The question is at which pressure the minimum direct gap of LiV4BiO12 (P-1) reaches 3.257 eV, within 0.020 eV. Calculations with PBE0 in VASP answer it. The geometries come from a prior relaxation with r2SCAN. The set of accessible settings is limited to 0, 2.5, 5, 7.5 and 10 GPa.

The first run is made at 7.5 GPa. It gives 3.091 eV. The result lies below the target. The direction of change is not yet known. A second run follows at 10 GPa. It gives 3.035 eV. The last two results define a straight line. It meets the target near 0.1 GPa. The next run is at 0 GPa, the nearest available setting, and gives 3.407 eV. By a straight line through the last two points, the target lies near 4.0 GPa. 5 GPa is the nearest setting available. It yields 3.166 eV. A linear estimate from the last two runs gives about 3.1 GPa. The closest setting available is 2.5 GPa. The run there gives 3.266 eV. This value is within the tolerance around the target of 3.257 eV. The search is complete after five runs.

The following table gives every run described so far. The rows follow the order in which the runs were made.

```
pressure (GPa)  minimum direct gap (eV)
7.5                               3.091
10                                3.035
0                                 3.407
5                                 3.166
2.5                               3.266
```